Goal: find the strain along [1-100] under uniaxial stress at which the uniaxial stress of HfAl (WC type) reaches −0.4 GPa, within 0.1 GPa. Calculations with vdW-DF-cx in SIESTA 5.4.2 answer this. Runs are possible only at -2, -1, +1 and +2 %.

At +1 % the result is 0.6 GPa.

More stretching needs more tensile stress. With the current value too high, that points to −1 %, which gives −0.4 GPa.

Target reached within the tolerance after two runs, so no further runs are needed.